Here the task is to tune the thickness of a film with (110) faces until the minimum direct gap of AlP (zinc blende) is 1.69 eV, within 0.01 eV. The runs are done with PBE in the unnamed plane-wave code. The available runs cover 3.9, 7.7, 11.6 and 15.5 Å, and no other settings.

Starting at 15.5 Å, we obtain 1.67 eV.

Our first run sat at the end of the range of settings, and its value came out too low. Only settings on one side remain, so we try 7.7 Å next, which gives 1.81 eV.

With the target bracketed by 7.7 Å and 15.5 Å, the next setting is 11.6 Å. It gives 1.69 eV.

We are within the tolerance now, so the search stops here after three runs.